The goal is a band gap of 2.66 eV for ZnBeS2 (P-4m2), within 0.02 eV. We vary the strain along [100] under uniaxial stress and calculate each setting with PBEsol in GPAW with local orbitals. The workflow accepts only -3.6, -2.4, -1.2 and 0 % as settings, so the answer has to come from this list.

We begin with 0 %, which gives 3.04 eV. Our first run sits at an extreme setting, and its value comes out too high. Only settings on one side remain, so we try -1.2 % next, which gives 2.92 eV. A straight line through the last two runs reaches the target at about -3.8 %. The nearest available setting is -3.6 %, which gives 2.66 eV. That is within the tolerance, so no further runs are needed.